The question addressed here is which shear strain between [100] and [010] gives Zr2Ni2SiGe3 (Pm) a mean nearest-neighbour distance of 2.444 Å, to within 0.001 Å. Runs are carried out with LDA in VASP 6.6.1. The set of permitted settings is limited to 0, +1.8, +3.6 and +5.4 %, and any run must use one of these.

The search begins at 0 %, where the value is 2.448 Å. Next is +1.8 %, which gives 2.444 Å. It was chosen because the first run, at an extreme of the range, gave a value above the target, so only one side of the range was left to search. The result is within tolerance, which concludes the search.